# Searching among crystals of four elements for a target mean nearest-neighbour distance

The aim here is to identify, among 11 crystals of four elements, a crystal whose mean nearest-neighbour distance equals 2.13 Å within 0.02 Å. Candidates are calculated one after another with PBEsol in the unnamed code.

The following table lists the candidates together with their known mean atomic mass.

```
candidate           mean atomic mass (u)
TiCuAgRu (P4mm)                       80
Lu6AlGaO12 (R-3)                      67
LuScMn4O8 (C2/m)                      41
BaZrFe2O6 (P4/mmm)                    44
KTi2PC (P4mm)                         36
Sr4MnPdO6 (C2/m)                      51
Y2ScCu3O6 (C2/m)                      42
Al3NiCuRu (Cmcm)                      51
ZrMnIrGe (F-43m)                     103
Ti2TaNbN4 (Cmmm)                      53
La2MgTiO6 (R-3)                       45
```

Earlier results for crystals of four elements show that those with a higher mean atomic mass mostly have a larger mean nearest-neighbour distance, and this guides the choice of candidates. The first calculation, for Y2ScCu3O6, gives a mean nearest-neighbour distance of 1.91 Å. The result lies below the target. A candidate with a higher mean atomic mass is therefore selected, namely Ti2TaNbN4, at 53 u, and its calculation yields 2.14 Å. The result matches the target of 2.13 Å, so this crystal is the one sought.